At which share of Pd replaced by Ru does the density of states near the Fermi level of Pd (fcc) come to 1.17 states/eV per atom, within a tolerance of 0.02 states/eV per atom? To answer this, a series of PBEsol calculations was run in VASP 6.6.1. Calculations are available only at 25, 50, 75 and 100 %, so the answer can be given only in terms of these settings.

The search begins at 100 %, where the calculation yields 1.07 states/eV per atom. The opening run used a setting at the limit of the range, and its value turned out to be too low. This left only one side of the range open, so the search moved on to 50 %, where the value was 1.40 states/eV per atom. The last two runs, joined by a straight line, suggest that the target lies at about 85 %. The next run therefore uses 75 %, the nearest setting available, and gives 1.18 states/eV per atom. The result is thus within the tolerance, which concludes the search after three runs.